Calculations with MACE-MPA-0 in MACE 0.3.16 are used to search 12 crystals of space group R3m for one whose mean nearest-neighbour distance comes to 2.477 Å, allowing a deviation of 0.030 Å, with one candidate calculated at a time. Already known for each candidate is the mean atomic mass, which the following table lists.

```
candidate    mean atomic mass (u)
Co3NiRu3                    76.96
KNbS3                       45.64
VWC2                        64.70
Zn7Se5S2                    65.47
Ti2O3                       28.75
AlCdAuO4                    57.19
Mg2Zn2Te3Se                 80.14
CrAgSeS                     67.72
Hg4Te2SeS                  146.07
ZnCdSe2                     83.93
RuSnAs2                     92.41
In5SbAs4                    99.55
```

For crystals of space group R3m, earlier results indicate that a higher mean atomic mass mostly comes with a larger mean nearest-neighbour distance. This relation is used to direct the search.

For the first candidate, Co3NiRu3, the result is 2.536 Å. The result is too high, so a candidate with a lower mean atomic mass is needed, and CrAgSeS, at 67.72 u, gives 2.470 Å. With this result, the crystal in question is identified as the one that was sought, after two runs in total.